# Finding the biaxial strain in the (0001) plane that gives BaSrTi2O6 (R3m) its target strain normal to the plane

This search fixes the biaxial strain in the (0001) plane for which BaSrTi2O6 (R3m) reaches a strain normal to the plane of -0.721 %, give or take 0.080 %. Calculations: PET-OMAD-S, UPET 0.3.1. The setup allows runs at -2, -1, +1 and +2 % and at no other settings.

We begin with -2 %, which yields 0.908 %. The value so far is too high. Since a crystal that is stretched in a plane usually gets thinner across it, the next run moves to +1 %, which gives -0.383 %. The linear estimate from the last two runs points to +1.8 %. We run at +2 %, the closest setting we have, and get -0.720 %. The value is close enough to -0.721 %, so the search closes after three runs.

Here are the runs from this entry, in the order they ran.

| strain (%) | normal strain (%) |
|---|---|
| -2 | 0.908 |
| 1 | -0.383 |
| 2 | -0.720 |